### Control of band gap in LaYAl2O6 (I-42m) by biaxial strain in the (001) plane

We determine, with PBE calculations in CP2K, the biaxial strain in the (001) plane that brings the band gap of LaYAl2O6 (I-42m) to 3.54 eV within 0.01 eV. The geometries were taken from an earlier relaxation with PBEsol. Calculations are available only at -0.8, 0, +0.8 and +1.6 %.

The search begins at 0 %, with a result of 3.63 eV. The value is above the target. Since a single run gives no direction, a second run follows at +1.6 %, with 3.75 eV. A straight line through the two latest runs meets the target at roughly -1.20 %. The next run is therefore at -0.8 %, the nearest available setting, giving 3.55 eV. The target value 3.54 eV is reached within the tolerance, which ends the search.